For CaSn2PbO6 (Pmm2), a volume per atom of 12.6 Å³ is targeted, with a tolerance of 0.1 Å³. The pressure is varied, and each setting is calculated with r2SCAN in VASP 6.6.1. Runs could be carried out at 0, 3, 6 and 12 GPa and at no other setting.

A first calculation is made at 0 GPa. It yields 13.5 Å³.

The value obtained so far was too high. It is known that pressure lowers the volume per atom. The next run therefore used 3 GPa, on the side this points to. It gave 13.2 Å³.

The last step went the right way but not far enough. The next run is at 12 GPa, further on. It gives 12.6 Å³.

The result meets the target of 12.6 Å³ within the tolerance. No further run is needed, and the search ends after three runs.